## A step-by-step search among cadmium-doped crystals for a target change in volume per atom

Our task is to find a crystal. It should have a change in volume per atom of -0.8 %, within 0.1 %. The candidates are 11 cadmium-doped crystals, and we calculate them one by one with PBEsol in VASP.

Before we start, let us look at what is known. Earlier calculations provide the distance to the site's neighbours of each candidate. The table lists them.

| candidate | crystal structure | defect | mean distance to neighbours (Å) |
|---|---|---|---|
| GaInAsN | P3m1 | Cd-doped, cell of 36 atoms | 2.3320 |
| ZnPd6Pb | P4/mmm | Cd-doped, cell of 32 atoms | 2.8009 |
| Al2Ga3InP6 | Pmm2 | Cd-doped, cell of 24 atoms | 2.5076 |
| ScGa2InO6 | R3 | Cd-doped, cell of 40 atoms | 2.2142 |
| Hg2SeS | P3m1 | Cd-doped, cell of 36 atoms | 2.5539 |
| CuAgHgGeTe4 | I-4 | Cd-doped, cell of 40 atoms | 2.8306 |
| Ga5InP6 | P3m1 | Cd-doped, cell of 36 atoms | 2.4972 |
| Al2SiO5 | Pnma | Cd-doped, cell of 32 atoms | 2.0863 |
| GaInN2 | R3m | Cd-doped, cell of 28 atoms | 2.1865 |
| Au2P3 | C2/m | Cd-doped, cell of 30 atoms | 2.4709 |
| AlGa2AsN2 | P3m1 | Cd-doped, cell of 24 atoms | 2.2477 |

Earlier results for cadmium-doped crystals show a trend. Those with a larger distance to the site's neighbours mostly have a smaller change in volume per atom. We use this to guide our choice. We start with Cd-doped Al2SiO5. The calculation gives 2.4 %. The target is lower than this. We move to a crystal with a larger distance to the site's neighbours. That is Cd-doped ZnPd6Pb, at 2.8009 Å. The result is -0.8 %. So this crystal matches the target of -0.8 %. We can stop the search now.